Among 11 crystals of two elements, one with a linear thermal expansion coefficient at 300 K of 17.31 ×10⁻⁶/K is wanted. Results within 0.50 ×10⁻⁶/K count as a match. The linear thermal expansion coefficient at 300 K comes from PBEsol calculations in VASP, done for one candidate after another. We begin with known values. The following table gives the bulk modulus of each candidate from earlier calculations.

\begin{tabular}{lr}
\hline
candidate & bulk modulus (GPa) \\
\hline
LiGa3 (Cu3Au type) & 54.61 \\
InAs (NiAs type) & 69.62 \\
WAs2 (C2/m) & 164.74 \\
Mg3As2 (P-3m1) & 56.81 \\
TiMo2 (I4/mmm) & 210.40 \\
CoTe2 (Pnnm) & 101.75 \\
ScRh3 (Cu3Au type) & 212.93 \\
YAu (CsCl type) & 96.30 \\
W3Si (Pm-3n) & 298.97 \\
TaSi2 (I4/mmm) & 192.97 \\
BeO (P4\_2/mnm) & 204.38 \\
\hline
\end{tabular}

We use a trend to guide the search. For crystals of two elements, earlier results link a higher bulk modulus to a smaller linear thermal expansion coefficient at 300 K in most cases. First, TiMo2 is calculated. The result is 6.11 ×10⁻⁶/K. This result is too low. So the next candidate should have a lower bulk modulus. I chose YAu, with a bulk modulus of 96.30 GPa. It gives 13.59 ×10⁻⁶/K. The value lies below the target. A crystal with a lower bulk modulus is therefore next. This is LiGa3, at 54.61 GPa. The result is 29.09 ×10⁻⁶/K. The value lies above the target. A crystal with a higher bulk modulus is therefore next. This is InAs, at 69.62 GPa. The result is 17.52 ×10⁻⁶/K. This crystal meets the target. No further candidates need to be checked.